# Cs2SnI6 (Fm-3m): adjusting share of I replaced by Cl to reach a set formation energy

The formation energy of Cs2SnI6 (Fm-3m) should come to -1.2468 eV/atom, within 0.0300 eV/atom. The share of I replaced by Cl that achieves this is sought with PBE in GPAW. Runs are possible only at 0, 33.3, 50, 83.3 and 100 %.

A first calculation at 50 % returns -1.3089 eV/atom. Too low so far. With a single point the direction is unknown, so 100 % is tried next, giving -1.5824 eV/atom. A straight line through the last two runs reaches the target near 39 %. The nearest available setting is 33.3 %, which gives -1.2264 eV/atom. Here the search ends, since the result is within the tolerance.